## Searching films with (11-20) faces for a wanted ionisation energy

Here we have 9 films with (11-20) faces, and we want the one whose ionisation energy is 5.35 eV, give or take 0.09 eV. The ionisation energy of each candidate gets calculated with r2SCAN+D4 in the unnamed plane-wave code, one after the other. Before any of these calculations, the crystal structures had been relaxed with PBEsol, which is another method.

Here is the band gap for every candidate, taken from earlier calculations:

```
candidate           crystal structure    film  band gap (eV)
ZnHgSeS(11-20)                   P3m1   6.1 Å          1.958
In2AsP(11-20)                     R3m   6.3 Å          0.735
GaIn3N4(11-20)                    R3m   8.6 Å          0.685
Al2GaAs3(11-20)                  P3m1  10.0 Å          1.039
Zn2Hg3Te4Se(11-20)                R3m   4.4 Å          1.974
GaInSb2(11-20)                    R3m   6.7 Å          0.218
InF3(11-20)                      R-3c   5.4 Å          4.263
Al2O3(11-20)                      R-3   7.2 Å          4.278
Na3I2Br(11-20)                  P-6m2   8.6 Å          4.365
```

We can lean on earlier results here. For films with (11-20) faces, a larger band gap mostly comes with a higher ionisation energy. We start with Al2GaAs3(11-20), whose ionisation energy comes out as 5.47 eV. The value is too high. A crystal with a smaller band gap is taken next, GaIn3N4(11-20) (0.685 eV), and gives 5.35 eV. This is the crystal that meets 5.35 eV, and we stop.